Using GPAW 26.7.0 with r2SCAN, the search determines the pressure at which the mean nearest-neighbour distance of HfV4C3 (P6_3/mmc) equals 2.1489 Å, within a tolerance of 0.0009 Å. Runs are possible only at the following settings: 0, 2.5, 5 and 7.5 GPa.

The search begins at 0 GPa, where the calculation gives 2.1549 Å. It is known that pressure usually brings the atoms closer together. With the value so far too high, the workflow continues on the side this indicates and calculates 5 GPa, which yields 2.1432 Å.

From the last two points, a linear estimate places the target at roughly 2.6 GPa. The run at 2.5 GPa, the closest setting on offer, returns 2.1489 Å. Since the result falls inside the tolerance, the search is complete after three runs.